The aim is to find the share of Ga replaced by In at which Ga3AlN4 (Pmc2_1) has a density of 6.000 g/cm³, to within 0.030 g/cm³. Calculations use MACE-MPA-0 in MACE 0.3.16. Runs are possible only at 0, 50, 83.3 and 100 %.

At 100 %, the first run gives 6.099 g/cm³. The first run used a setting at one end of the range. Its result was too high. Only settings on one side remain, so the next run uses 50 %. It gives 5.822 g/cm³. A linear estimate from the last two runs puts the target near 82 %. We run at 83.3 %, the closest setting, and get 6.019 g/cm³. The target is met within the tolerance, and the search is complete.